Among 8 crystals of space group P-43m, we look for one with a density of 3.8 g/cm³ within 0.1 g/cm³, calculating the density with PW91 in GPAW 26.7.0 for one candidate at a time. Each candidate comes with a known mean atomic mass, collected in the table below.

| candidate | mean atomic mass (u) |
|---|---|
| GaAl3As4 | 56.3 |
| Al3InAs4 | 61.9 |
| K4SnS4 | 44.8 |
| Si3Ge4Sn | 61.7 |
| In4As3P | 89.4 |
| K4SnTe4 | 87.3 |
| Ga3AlAs4 | 67.0 |
| In4SbAs3 | 100.7 |

Among crystals of space group P-43m, a higher mean atomic mass mostly goes with a higher density, according to earlier results. The search uses this to pick the next candidate.

The search starts at Al3InAs4, whose density is 4.1 g/cm³. The result is too high. A lower mean atomic mass points to GaAl3As4, with 56.3 u, and the calculation gives 4.0 g/cm³. The last two results, joined by a straight line, point to a mean atomic mass of about 45.1 u. Among the candidates left, K4SnS4 with 44.8 u is nearest, and its result is 2.4 g/cm³. None of the untried candidates has a mean atomic mass between 44.8 u and 56.3 u, the range in which the results so far and the search rule place the wanted crystal. The search therefore ends after three runs without finding it. The closest value belongs to GaAl3As4, at 4.0 g/cm³.